My question here is simple: what biaxial strain in the (10-10) plane brings the volume per atom of Zr5CN4 (R-3m) to 12.596 Å³, give or take 0.020 Å³? To find out, I ran PET-OMat-S calculations in UPET. I could only run the calculations at -0.8, 0, +0.8 and +1.6 %, so the answer has to come from those settings.

I began with 0 %, which gives 12.335 Å³. So far the value was too low. It is well established that stretching a crystal usually gives it more volume, so the next setting to try was +1.6 %, and it gave 12.589 Å³. This falls within the tolerance, and I stopped there.